**Choosing pressure to set the lattice parameter c of CoW2B2 (Immm)**

The aim is to find the pressure at which CoW2B2 (Immm) has a lattice parameter c of 7.037 Å, to within 0.002 Å. I use PBEsol in VASP 6.6.1. Available settings: 0, 2, 4 and 6 GPa. Calculations at other settings are not possible.

Starting at 0 GPa, I get 7.049 Å. My current result is too high, and pressure usually shortens the lattice parameters. I therefore chose 2 GPa and obtained 7.036 Å. The value is close enough to 7.037 Å, so I end the search after two runs.